It was to be found at which share of N replaced by C the density of states near the Fermi level of NbMoN2 (Pmm2) comes to 0.358 states/eV per atom, within 0.007 states/eV per atom. For this, calculations were run with PBEsol in Quantum ESPRESSO. No runs can be made at settings other than 0, 6.25, 12.5 and 25 %.

A first run was made at 0 % and gave 0.387 states/eV per atom.

Since the first run already used an extreme setting and its value came out too high, the search could only continue in one direction. The next run was made at 12.5 %, which gave 0.322 states/eV per atom.

From a straight line through the last two runs, the target is expected at about 5.6 %. The closest available setting is 6.25 %, and it gave 0.356 states/eV per atom.

The tolerance is met by this value, so the search was concluded.